Among 12 crystals that contain iridium, we look for one that reaches a density of 22.809 g/cm³, within 0.500 g/cm³, calculating each candidate with LDA in SIESTA 5.4.2.

We start from the mean atomic mass of each candidate, which the table gives:

| candidate | mean atomic mass (u) |
|---|---|
| PdIrSi2 (P2_1/m) | 89 |
| TiCu4Ir (F-43m) | 82 |
| AlIr (CsCl type) | 110 |
| Al4Ni2AgIr (P4/mmm) | 66 |
| AgPt2IrMo4 (Pmm2) | 134 |
| Nb3Ir (Pm-3n) | 118 |
| CoIr (P4/mmm) | 126 |
| TaIr5 (C2/m) | 190 |
| Ni3IrSi2Ge2 (Pm) | 71 |
| PtIr3 (P-6m2) | 193 |
| Al3NiIrRu (P4mm) | 72 |
| PdPtIr2Si4 (Pm) | 100 |

To choose among the candidates, the search uses what earlier results show for crystals that contain iridium, namely that a higher mean atomic mass mostly comes with a higher density.

For Al4Ni2AgIr, the first candidate, the calculated density is 8.501 g/cm³. Since the value is too low, we choose PtIr3, with a higher mean atomic mass of 193 u. The calculation gives 22.572 g/cm³. This value meets the target of 22.809 g/cm³, so the search has found its crystal.